At which biaxial strain in the (100) plane does the mean nearest-neighbour distance of CoNiGe2 (Pmc2_1) equal 2.3415 Å, within 0.0005 Å? Calculations with PBE in VASP 6.6.1 settle it. Only -1.5, -0.75, 0, +0.75 and +1.5 % can be used. Other settings are not available for runs.

The search starts at +0.75 %. The result is 2.3470 Å. The value so far is too high. It is known that stretching a crystal usually moves its atoms apart. The next setting is therefore 0 %. It gives 2.3445 Å. The last two runs suggest, on a straight line, a setting of about -0.90 %. The nearest available one is -0.75 %. At -0.75 %, the value is 2.3417 Å. The result meets the target of 2.3415 Å within the tolerance. The search stops after three runs.